The aim is to find the strain along [100] under uniaxial stress that gives CaFe2AsP (I4mm) a volume per atom of 14.878 Å³, within 0.007 Å³. This is worked out with a series of calculations using PBEsol in GPAW 26.7.0. The choice is limited to the settings that can actually be calculated, namely -3, -2, -1 and 0 %.

To begin with, a run at −3 % gives 14.799 Å³. With the current value too low, we can use a simple physical fact. Stretching a crystal usually gives it more volume. Following this, the search moves to −1 % and obtains 14.878 Å³. This is close enough to the target of 14.878 Å³, and the search stops.